This entry tracks the search for the share of Ge replaced by Sn that brings the band gap of Ge3N4 (P6_3/m) to 1.291 eV, within 0.100 eV, using PBE calculations in CP2K. These calculations start from structures that were relaxed with r2SCAN beforehand. Runs exist for 0, 33.3, 66.7, 83.3 and 100 % and for no other settings.

A first calculation at 66.7 % comes out at 0.733 eV. The target is higher than that, but one point isn't enough to know which way to go. A run at 100 % gives 0.296 eV.

A straight line through the last two runs reaches the target at about 24 %. The nearest available setting is 33.3 %, which gives 1.336 eV. That is within the tolerance, so the search stops here.